Using MACE-MPA-0 in MACE, we calculate the Debye temperature of 12 crystals of space group Imma one by one until one reaches 326 K within 10 K. For each candidate, the volume per atom from earlier calculations is listed below.

| candidate | volume per atom (Å³) |
|---|---|
| HfVMn | 15.21 |
| TiCrAgS4 | 19.64 |
| YAlO3 | 10.42 |
| ZrVMn | 15.40 |
| Ca3GeS | 28.76 |
| MnFeNi5Pt | 12.00 |
| TiSnO3 | 12.39 |
| ThBi | 30.25 |
| Zr2SiN4 | 11.99 |
| YCoCu | 15.87 |
| ScCoPd | 15.65 |
| TiVMn | 13.91 |

The choice is guided by earlier results for crystals of space group Imma: there, a larger volume per atom mostly means a lower Debye temperature. We start with TiVMn. Its Debye temperature comes out as 454 K. This is too high, so next is a crystal with a larger volume per atom: TiCrAgS4, with 19.64 Å³. It gives 314 K. Too low. We move to a smaller volume per atom and take YCoCu (15.87 Å³), which gives 284 K. With YCoCu, the value moved away from the target despite the guide, so volume per atom does not account for everything. Further candidates follow. Since the value is too low, we pick HfVMn, whose volume per atom is smaller at 15.21 Å³. The result is 340 K. The result is above the target, so the next candidate has a larger volume per atom. ScCoPd, at 15.65 Å³, gives 325 K. This is the crystal that was looked for, and the search ends.